**Finding a specified maximum zone-centre phonon frequency without LO shift among crystals of three elements**

Which of 13 crystals of three elements has a maximum zone-centre phonon frequency without LO shift of 990 cm⁻¹, within 30 cm⁻¹? We answer this by calculating one candidate at a time with r2SCAN in the unnamed plane-wave code. The table below lists the mean atomic mass of each candidate, which is already known.

```
candidate,structure,mean atomic mass (u)
GaIn3N4,P-43m,59
ZnCd3Se4,P3m1,90
LiTaO2,P6_3/mmc,55
BSbO4,I4_1/amd,33
AlIn5N6,Pmm2,57
Sb2SeO2,I4/mmm,71
W3P2C,R32,104
CrBiO3,R32,62
TaCrN,P4/nmm,82
NaHO,P2_1/m,13
CoAsO3,P4mm,36
V2Zn5Fe,P-4m2,61
SrCu2O3,Cmmm,44
```

Among crystals of three elements, a higher mean atomic mass mostly goes with a lower maximum zone-centre phonon frequency without LO shift, as earlier results show. We use this to choose which candidate to calculate. We begin with CrBiO3. Result: 618 cm⁻¹. The value falls short of the target. A candidate with a lower mean atomic mass is LiTaO2 (55 u), and its result is 694 cm⁻¹. A straight line through the two latest points gives a mean atomic mass of about 28 u. The nearest candidate left is BSbO4 (33 u), which gives 975 cm⁻¹. This value matches the target of 990 cm⁻¹, so the crystal is the one sought, and we stop here.